Which value of the biaxial strain in the (001) plane gives TaNi3Si3Ge (Pm) the required mean nearest-neighbour distance

The task: find the biaxial strain in the (001) plane at which TaNi3Si3Ge (Pm) has a mean nearest-neighbour distance of 2.364 Å, give or take 0.001 Å. Each trial is a revTPSS calculation run in VASP. Keep in mind that results can be obtained for -0.75, 0, +0.75 and +1.5 % only, so those are the settings we can check.

Run one is at 0 % and yields 2.353 Å. The value so far is too low. Since stretching a crystal usually moves its atoms apart, the next setting should be +0.75 %. It gives 2.358 Å.

Using a linear estimate through the last two points gives about +1.65 %. The nearest setting is +1.5 %, and there the value is 2.364 Å. This is within the tolerance, so the search ends here.